Target mean nearest-neighbour distance for Eu3GaO (Pm-3m): scan of strain along [111] under uniaxial stress

At which strain along [111] under uniaxial stress does the mean nearest-neighbour distance of Eu3GaO (Pm-3m) reach 2.6806 Å within 0.0008 Å? Determined by calculations with PBE in VASP. Calculations can be run at -1.5, 0, +1.5 and +3 % and at no other settings.

At +3 % the value is 2.6854 Å. The value so far is too high. Since stretching a crystal usually moves its atoms apart, the next setting is +1.5 %, which gives 2.6830 Å.

A straight line through the last two runs reaches the target at about 0.0 %. The nearest available setting, 0 %, gives 2.6806 Å. The search is complete after three runs, as this result lies within tolerance.